We search 13 crystals that contain titanium for a formation energy of -0.4678 eV/atom, within 0.1000 eV/atom. Candidates are calculated one by one with PBE in VASP. From earlier calculations, the candidates have these volumes per atom:

```
candidate      structure  volume per atom (Å³)
HfTiGe2             Pmma                17.646
Ti5W3              Im-3m                16.218
TiTa2VO8            Imm2                11.403
SrTi2PbO6           P4mm                12.853
TiCdSbN             P3m1                23.378
TiTa3C4            Pm-3m                10.992
ZrTiNb2B8           Cmmm                 9.350
HfTi2VO8              P2                12.185
CeTi2Ga2Sb          P4mm                21.636
Ba2SrHfTi2O9        P3m1                13.356
TiSiGe              F222                15.152
TiCdSb2             P3m1                28.587
Ti2TaNbAl4Ru8     I4/mmm                14.434
```

In crystals that contain titanium, a larger volume per atom tends to come with a higher formation energy. Earlier results show this, and it steers the next pick. The first candidate is ZrTiNb2B8. Its formation energy comes out as -0.8836 eV/atom. The result falls short of the target, so a larger volume per atom is needed. TiTa3C4 has 10.992 Å³ and gives -0.7555 eV/atom. A linear estimate from the last two points gives a volume per atom of about 14.680 Å³. Of those left, Ti2TaNbAl4Ru8 comes nearest, with 14.434 Å³. It gives -0.7249 eV/atom. The value is too low. Next comes TiSiGe, whose volume per atom is larger, at 15.152 Å³. It gives -0.4618 eV/atom. This crystal fits. No further candidate is needed.